**Searching point defects in crystals that contain copper for a target defect formation energy**

Which of 13 point defects in crystals that contain copper reaches a defect formation energy of 2.31 eV, to within 0.09 eV? Candidates are calculated in turn with PBE in the unnamed code. Earlier calculations give the maximum shift of a host atom of each candidate, listed in the table below.

\begin{tabular}{lrrr}
\hline
candidate & crystal structure & defect & max. shift of a host atom (Å) \\
\hline
CuAsH2O4 & Pna2\_1 & O vacancy (site 1 of 4), cell of 31 atoms & 1.02 \\
CuAu6 & R-3m & Cu vacancy, cell of 27 atoms & 0.04 \\
Na6CuAuO4 & Cmmm & Na vacancy (site 3 of 4), cell of 47 atoms & 0.41 \\
Cu8Ag3AuSn4 & Cm & Au-on-Ag antisite (next to 2 Ag, 1 Au, 5 Cu and 4 Sn), cell of 32 atoms & 0.07 \\
CuBi & NiAs type & Bi-on-Cu antisite, cell of 32 atoms & 0.27 \\
LaCu2Ge2 & I4/mmm & La-on-Cu antisite, cell of 25 atoms & 0.31 \\
Cu2H & R-3m & Cu vacancy, cell of 35 atoms & 0.22 \\
InCu7O4 & C2/m & In-on-Cu antisite (site 3 of 4), cell of 24 atoms & 0.53 \\
CuAuSnBi & P3m1 & Au vacancy, cell of 35 atoms & 0.14 \\
Cu2ZnSnS4 & I-42m & S vacancy, cell of 31 atoms & 0.72 \\
Zr5CuSn3 & P6\_3/mcm & Cu interstitial, cell of 37 atoms & 1.07 \\
GaCuTe2 & I-42d & Te interstitial, cell of 33 atoms & 1.38 \\
ScGaCu2O4 & P-3m1 & Ga interstitial, cell of 33 atoms & 1.69 \\
\hline
\end{tabular}

Among point defects in crystals that contain copper, a larger maximum shift of a host atom mostly goes with a higher defect formation energy, according to earlier results. The search uses this trend to pick the next candidate.

For the S vacancy in Cu2ZnSnS4, the first candidate, the result is 1.41 eV. This is too low, so a crystal with a larger maximum shift of a host atom is next: the Te interstitial in GaCuTe2, with 1.38 Å. It gives 2.29 eV. With this result the crystal sought is found, and no further candidates are examined.